Candidates for a given minimum direct gap among crystals of space group Pm

Among 13 crystals of space group Pm, a crystal with a minimum direct gap of 2.912 eV, within 0.100 eV, is sought. Candidates are calculated one after the other with PBE in GPAW 26.7.0. Prior to these calculations, all structures were relaxed with PBEsol.

Known values of the mean atomic mass are available for every candidate, as listed here.

| candidate | mean atomic mass (u) |
|---|---|
| Rb2TaNbO6 | 54.08 |
| Ga5InAs3P3 | 65.09 |
| Al4SeS3 | 35.38 |
| ZnAl2SiN4 | 25.43 |
| KNaH2O2 | 16.02 |
| HfSi5N8 | 30.78 |
| SiGe | 50.36 |
| HgPb3SeS3 | 124.67 |
| ZrSiGeN4 | 35.42 |
| YMgGaSnN4 | 44.71 |
| ZnAl2SnN4 | 36.76 |
| ZnAl2GeN4 | 31.00 |
| GeSn2N4 | 52.30 |

The selection is guided by a trend seen in earlier results for crystals of space group Pm: where the mean atomic mass is higher, the minimum direct gap is mostly smaller.

A first calculation was made for ZrSiGeN4, giving 2.125 eV. The value is too low. The search moves to a lower mean atomic mass. For KNaH2O2, with 16.02 u, the result is 2.975 eV. With this result, the crystal sought is identified, and the search is stopped.